Calculations with PBEsol, run in VASP 6.6.1, were used to find the biaxial strain in the (010) plane that brings the minimum optical phonon frequency of LiC (Immm) to 252.51 cm⁻¹, allowing a deviation of 2.00 cm⁻¹. Calculations for this entry are available only at 0, +1, +2 and +3 %.

The opening run is made at 0 % and comes out at 290.50 cm⁻¹. Too high at the extreme setting, so the next run moves inward. At +2 % the result is 265.81 cm⁻¹. By a linear estimate from the last two runs, the target should lie near +3.1 %. Using the closest available setting, +3 %, gives 252.88 cm⁻¹. With this the result falls inside the tolerance, so no further runs are needed.